To find the biaxial strain in the (0001) plane at which MoTeSe (P-3m1) has an effective electron mass of 0.575 mₑ (within 0.005 mₑ), I ran rev-vdW-DF2 calculations in VASP 6.6.1. The set of possible settings is fixed: -2.4, -1.2, 0 and +1.2 %.

The first run is at +1.2 % and gives 0.604 mₑ.
The first result, taken at the outermost setting, exceeded the target. The search can only move one way from there, so -1.2 % followed, giving 0.533 mₑ.
Drawing a straight line through the last two results gives roughly +0.2 %. The next run is at 0 %, the nearest available setting, and gives 0.578 mₑ.
The value is acceptably close to 0.575 mₑ, so no further runs are needed.

The runs from the description above, listed in the order they were done:

| strain (%) | electron mass (mₑ) |
|---|---|
| 1.2 | 0.604 |
| -1.2 | 0.533 |
| 0 | 0.578 |